Which biaxial strain in the (001) plane gives SiO2 (I-42d) a minimum optical phonon frequency of 117.5 cm⁻¹, within 0.8 cm⁻¹? Runs with PBE in VASP 6.6.1 settle it. The available settings are 0, +0.5, +1 and +1.5 %, and no others can be run.

The first run, at 0 %, gives 123.5 cm⁻¹.
Starting at the extreme setting left a value that is too high. Every remaining setting lies on one side. The next run uses +1 % and gives 110.3 cm⁻¹.
A straight line through the two latest runs points to about +0.45 %. The run at +0.5 %, closest to it, gives 117.0 cm⁻¹.
Close enough to the target. Search finished after three runs.